Using VASP 6.6.1 with LDA, candidates from 13 single layers are calculated one by one until the minimum direct gap matches 1.20 eV within 0.08 eV.

The table below lists the mean nearest-neighbour distance of every candidate, taken from earlier calculations.

| candidate | mean nearest-neighbour distance (Å) |
|---|---|
| GaAs | 2.31 |
| MoO3 | 1.75 |
| MoAsF | 2.28 |
| Ge2Bi2Se5 | 2.80 |
| GaP | 2.22 |
| PbSb2Te2Se2 | 2.92 |
| HgBr2 | 2.61 |
| GaN | 1.82 |
| CdCl2 | 2.60 |
| TaReS4 | 2.38 |
| PtSnSe4 | 2.53 |
| WMoSeS3 | 2.40 |
| In3TeSeS | 2.59 |

For single layers, the mean nearest-neighbour distance and the minimum direct gap mostly move in opposite directions in earlier results, with a larger mean nearest-neighbour distance going with a smaller minimum direct gap. The choice below follows this.

The search begins with TaReS4, whose minimum direct gap is 1.60 eV. Too high. A larger mean nearest-neighbour distance is needed, so PtSnSe4 (2.53 Å) is next, giving 1.24 eV. Here the search ends, since this is the crystal we wanted.